For SnPbO2 (P4mm), the strain along [001] under uniaxial stress is sought at which the volume per atom equals 18.81 Å³ within 0.03 Å³. All runs use PBE+D3(BJ) in VASP 6.6.1. Of all possible settings, only -2, -1, 0, +1 and +2 % are covered by calculations.

The first run, at -1 %, gives 18.51 Å³. So far the result is too low, and stretching a crystal usually gives it more volume. The search therefore moves to 0 %, which gives 18.65 Å³. The last two runs, joined by a straight line, point to roughly +1.1 %. +1 % is the closest setting available and yields 18.80 Å³. The search is complete after three runs, since the result lies within the tolerance.

For reference, the runs appear here in the order in which they were made.

```json
[
  {"strain (%)": -1, "volume per atom (Å³)": 18.51},
  {"strain (%)": 0, "volume per atom (Å³)": 18.65},
  {"strain (%)": 1, "volume per atom (Å³)": 18.80}
]
```